Which of 13 crystals that contain magnesium has a band gap of 2.90 eV, to within 0.10 eV? To find out, the band gap is calculated for one candidate at a time with LDA in VASP. The crystal structures had already been relaxed with r2SCAN before these calculations were made.

For every candidate, the mean atomic mass is known in advance:

```
candidate	structure	mean atomic mass (u)
Mg4Se3S	P-6m2	45.8
MgSnO3	R-3	38.2
MgCN2	R-3m	16.1
Mg6PdSb	Amm2	46.8
Mg2Zn3CdO6	Cm	37.8
MgCu2SnSe4	I-42m	73.2
MgSiP2	I-42d	28.6
Mg6AuSb	Amm2	58.1
MgGa2SiN4	I-42m	31.0
Mg2Bi3SbO12	Cmm2	55.0
MgCd2HgTe4	Cm	120.0
MgCd2HgSe4	Cm	95.7
MgCdPb2As4	I-4	106.4
```

Earlier results for crystals that contain magnesium show that those with a higher mean atomic mass mostly have a smaller band gap, which helps to guide the choice.

Beginning with MgCd2HgSe4, we obtain a band gap of 0.39 eV.

The last result is too low. Going to a lower mean atomic mass means MgGa2SiN4, with 31.0 u, and its result is 2.85 eV.

This is the crystal being sought, so the search ends here.